Target volume per atom for KCrSe2 (R-3m): search over the biaxial strain in the (0001) plane

It is to be determined at which biaxial strain in the (0001) plane a volume per atom of 24.14 Å³ ± 0.02 Å³ is obtained for KCrSe2 (R-3m). MACE-MPA-0 calculations are run in MACE 0.3.16 for this. The runs are restricted to 0, +0.5, +1 and +1.5 %.

At 0 %, a value of 23.82 Å³ is found in the first run.

It is known that stretching a crystal usually gives it more volume. With the current value too low, the search was therefore moved to +1 %, which gave 24.15 Å³.

This result is accepted, as it falls within the tolerance of the target. The search required two runs.

Between the runs, interpolation gives about +0.970 % for exactly 24.14 Å³.